Solution: picking one of the crystals that contain tantalum with a set Debye temperature

The task is to find, among 8 crystals that contain tantalum, one with a Debye temperature of 686.74 K within 6.00 K. Each candidate is calculated in turn with r2SCAN+D3(BJ)-ATM in the unnamed plane-wave code.

From earlier calculations, the candidates have the mean nearest-neighbour distances shown in the table.

```
candidate           mean nearest-neighbour distance (Å)
LaTaSiGeO8 (I-4m2)                                1.780
ZrTaC2 (P4/mmm)                                   2.272
TaNbN2 (P-6m2)                                    2.202
LaTaSi2O8 (I-4m2)                                 1.736
Zr3TaC4 (Pm-3m)                                   2.315
LaTaGe2O8 (I-4m2)                                 1.836
Ba2TaAlO6 (P4/mmm)                                2.129
ZrTa3C4 (Pm-3m)                                   2.254
```

Among crystals that contain tantalum, a larger mean nearest-neighbour distance has mostly gone with a higher Debye temperature in earlier results, so the search uses this as a guide. First comes LaTaSi2O8. Its Debye temperature is 518.41 K. Too low. Next is ZrTa3C4, chosen for its larger mean nearest-neighbour distance of 2.254 Å, and it gives 632.15 K. To bring the value up, Zr3TaC4 is taken next, since its mean nearest-neighbour distance is larger (2.315 Å). The result is 686.72 K. Here the crystal meets the target of 686.74 K, and no further candidates need checking.